On the choice of biaxial strain in the (0001) plane that gives MgAg (R-3m) a desired volume per atom

Calculations with r2SCAN+D4 in VASP are used to determine the biaxial strain in the (0001) plane at which MgAg (R-3m) attains a volume per atom of 17.90 Å³, to within 0.06 Å³. Runs are possible at no settings other than -4.5, -3, -1.5 and 0 %, so the question can be answered only to within the spacing of this set.

The search opens with a run at 0 %, which gives 18.27 Å³.

It is known that stretching a crystal usually gives it more volume. With the current value too high, this fixes the side on which the search must continue, and the run with -3 % returned 17.50 Å³.

On a linear estimate based on the last two runs the target lies at roughly -1.4 %. Of the settings available, -1.5 % comes closest, and there the result is 17.86 Å³.

The result falls within the tolerance of the target, and the search is complete after three runs.

The table below summarises the full sequence of runs just described, from the first to the last.

```
strain (%)  volume per atom (Å³)
0                          18.27
-3                         17.50
-1.5                       17.86
```